We had 14 crystals of space group C2/m and wanted one with a band gap of 4.102 eV, give or take 0.200 eV. Each candidate took its own HSE06@PBE calculation in GPAW, one after the other. The geometries came from an earlier relaxation with r2SCAN.

For every candidate the mean atomic mass was on hand from the start, listed in the table below.

| candidate | mean atomic mass (u) |
|---|---|
| HfMoN2O2 | 55.74 |
| LiAgBi2I8 | 129.00 |
| TaSeN | 91.31 |
| Mg4Zn3O7 | 28.95 |
| Sr2HfPbO6 | 65.69 |
| AlGaSe3 | 66.72 |
| YInN2 | 57.94 |
| MgZnGeO4 | 32.33 |
| Cd3Pb9Te6Se4S2 | 139.48 |
| Sr2TaInO6 | 56.70 |
| Ag2CO3 | 45.96 |
| K5Br2Cl3 | 46.16 |
| Ge8Te3Se2S3 | 76.12 |
| Mg4HfSiO8 | 30.84 |

Among crystals of space group C2/m, earlier results showed a higher mean atomic mass mostly going with a smaller band gap, and that guided which candidate we picked. The search began with Ag2CO3, at 1.907 eV. To bring the value up, the next pick had a lower mean atomic mass. It was Mg4Zn3O7, whose mean atomic mass was 28.95 u, and the result was 4.126 eV. That result met the target, and we were done after two runs.